Which of 10 crystals of three elements has a shear modulus of 108.4 GPa, within 4.0 GPa? The shear modulus is calculated for one candidate at a time with r2SCAN in the unnamed plane-wave code.

Earlier calculations give the volume per atom for each candidate. They are listed below.

```
candidate  structure  volume per atom (Å³)
ZrVN          P4/nmm                 12.75
Cu3Pd3Sn2      P-6m2                 15.16
BaNbS3      P6_3/mmc                 23.72
MgZn2Te3        P3m1                 30.25
W2P3N             Cm                 14.55
TaNbC2         P-4m2                 14.02
LaSc2N3        P-3m1                 13.55
HgCdTe2        P-4m2                 35.37
Ta4NbMo         C2/m                 17.62
ZnHgS2        P6_3mc                 22.60
```

Among crystals of three elements, those with a larger volume per atom mostly have a lower shear modulus. Earlier results show this. The search uses it.

The first calculation, for BaNbS3, gives 12.3 GPa. The result lies below the target. Next is ZrVN, with a smaller volume per atom of 12.75 Å³. It gives 146.4 GPa. Joining the last two results with a straight line gives a target volume per atom of about 15.86 Å³. Next is Cu3Pd3Sn2, the closest left at 15.16 Å³. It gives 45.1 GPa. A straight line through the last two results reaches the target at a volume per atom near 13.65 Å³. The closest candidate still left is LaSc2N3 (13.55 Å³), which gives 109.2 GPa. This crystal is the one sought. No further candidates need checking.